Volume per atom of GaAs (zinc blende) as a function of share of Ga replaced by Al

The question here is at which share of Ga replaced by Al the volume per atom of GaAs (zinc blende) reaches 22.227 Å³, within 0.100 Å³. We answer it with calculations using GFN1-xTB in tblite. Keep in mind that runs exist for 0, 25, 50 and 75 % only.

The first run, at 25 %, gives 23.379 Å³. The result is above the target. A single run does not tell us the direction, so a second one follows at 75 %, giving 22.222 Å³. The result lies within the tolerance, and no further runs are needed.